Which of 11 point defects in crystals that contain aluminium had a defect formation energy of 10.86 eV, within 0.60 eV? To find out, we calculated the defect formation energy of one candidate at a time, using PBEsol in Quantum ESPRESSO. The outward shift of the neighbours of each candidate was already known from earlier calculations. We listed these values in the table below.

```
candidate    crystal structure                                                                         defect  mean outward shift of neighbours (Å)
AlGaIn2O6                   Cm                              Al-on-In antisite (7-fold site), cell of 30 atoms                                −0.118
Sc2Al3GaN6                  Cm                      N vacancy (next to 1 Al, 1 Ga and 2 Sc), cell of 35 atoms                                −0.102
YScAl2In2N6               P3m1                                      N vacancy (site 2 of 6), cell of 35 atoms                                 0.076
NbAlRu2                Heusler                                                   Ru vacancy, cell of 31 atoms                                −0.064
Ti4Nb3Al9               P4/mmm                    Ti-on-Al antisite (next to 8 Al and 4 Ti), cell of 32 atoms                                 0.019
Al4GeO8                   C2/m                                     Al vacancy (4-fold site), cell of 25 atoms                                 0.155
Al3CoCu2                P4/mmm                           Al vacancy (next to 6 Al and 8 Cu), cell of 23 atoms                                −0.080
LaYAl2O6                  Imm2                                                    Y vacancy, cell of 39 atoms                                 0.235
Sc3AlN4                   Pmmm  Sc-on-Al antisite, +0.75% biaxial strain in the (100) plane, cell of 32 atoms                                 0.058
Al3InO6                     R3                                                   In vacancy, cell of 39 atoms                                 0.083
Al3B5N8                     Cm                                     Al vacancy (site 1 of 3), cell of 31 atoms                                 0.020
```

We used a trend seen in earlier results for point defects in crystals that contain aluminium: those with a larger outward shift of the neighbours mostly had a higher defect formation energy. This guided which candidate we picked.

1. As the first candidate we took the Ti-on-Al antisite in Ti4Nb3Al9. The result was −0.76 eV.
2. This was too low, so next we chose a crystal with a larger outward shift of the neighbours: the Y vacancy in LaYAl2O6, whose outward shift of the neighbours is 0.235 Å. It gave 12.30 eV.
3. This was too high, so next we chose a crystal with a smaller outward shift of the neighbours: the Al vacancy in Al4GeO8, whose outward shift of the neighbours is 0.155 Å. It gave 12.23 eV.
4. Too high. We moved to a crystal with a smaller outward shift of the neighbours and chose the N vacancy in YScAl2In2N6, at 0.076 Å. Its result was 2.66 eV.
5. Since the value was too low, the next candidate needed a larger outward shift of the neighbours. We took the In vacancy in Al3InO6 (0.083 Å), which gave 7.94 eV.

After five runs, the search ended without finding the crystal. The results, together with the rule we followed, put its outward shift of the neighbours between 0.083 Å and 0.155 Å. None of the remaining candidates lay in that window. The nearest value we obtained was 12.23 eV, for the Al vacancy in Al4GeO8.